# Finding the biaxial strain in its plane that gives SnS2 (single layer) the wanted mean nearest-neighbour distance

For SnS2 (single layer), we search for the biaxial strain in its plane that gives a mean nearest-neighbour distance of 2.591 Å, within 0.002 Å. Each run uses PET-MAD-S 1.6 in UPET. The workflow accepts only 0, +0.75, +1.5 and +3 % as settings, so the answer has to come from this list.

Our first run uses 0 % and returns 2.577 Å. So far the result is too low. We know that stretching a crystal usually moves its atoms apart, so the next run uses +1.5 % and gives 2.592 Å. This meets the target of 2.591 Å within the tolerance, which ends the search after two runs.